This search targets a mean nearest-neighbour distance of 2.773 Å (within 0.002 Å) for GeSe (rock salt), varying the pressure. All runs use r2SCAN+rVV10 in VASP. Runs can be performed at 0, 1, 2 and 3 GPa, but not at any intermediate setting.

The first calculation, at 0 GPa, yields 2.799 Å. The result so far is too high. Since pressure usually brings the atoms closer together, we move to 1 GPa, which gives 2.785 Å. Fitting a straight line to the last two runs gives about 1.9 GPa. Running at 2 GPa, the nearest setting, yields 2.773 Å. This lies within the tolerance, which completes the search.